The search seeks, among 10 crystals of space group R-3 that contain oxygen, one with a maximum zone-centre phonon frequency without LO shift of 890.44 cm⁻¹ to within 30.00 cm⁻¹, calculating each candidate in turn with PET-OMat-S in UPET. The table lists the mean nearest-neighbour distance of each candidate as obtained in earlier calculations.

```
candidate,mean nearest-neighbour distance (Å)
Li2TaAsO6,1.90
CsAlC2O6,1.54
Ba2LaSbO6,2.22
La2AlFeO6,2.03
CrFeO3,1.98
Ba2Zr2Ge3O12,2.00
Li2TaSbO6,1.98
FeAgC2O6,1.49
La2ScFeO6,2.09
La2CrAlO6,2.03
```

Earlier results for crystals of space group R-3 that contain oxygen show that those with a larger mean nearest-neighbour distance mostly have a lower maximum zone-centre phonon frequency without LO shift, which guides the choice of candidates.

La2ScFeO6 is taken first and gives 633.38 cm⁻¹.

Too low, so the search turns to a smaller mean nearest-neighbour distance, choosing Li2TaAsO6 (1.90 Å), which gives 843.58 cm⁻¹.

To raise the result, CsAlC2O6, with a smaller mean nearest-neighbour distance of 1.54 Å, is calculated next: 1403.56 cm⁻¹.

No untried candidate has a mean nearest-neighbour distance between 1.54 Å and 1.90 Å, the interval in which the sought crystal is expected to lie according to the results so far and the rule guiding the search. The search therefore closed with Li2TaAsO6 as the closest case, at 843.58 cm⁻¹.